This section asks which biaxial strain in the (001) plane gives Mn6GaInN2 (P4/mmm) a volume per atom of 10.452 Å³, within 0.030 Å³, and answers it with PBEsol calculations in VASP 6.6.1. Calculations can be done at -4.5, -3, -1.5 and 0 % and at no other setting.

The first run, at -4.5 %, gives 10.261 Å³. It is known that stretching a crystal usually gives it more volume. With the current value too low, the search continues at -3 %, which yields 10.454 Å³. This agrees with 10.452 Å³ to within the tolerance, and the search is complete.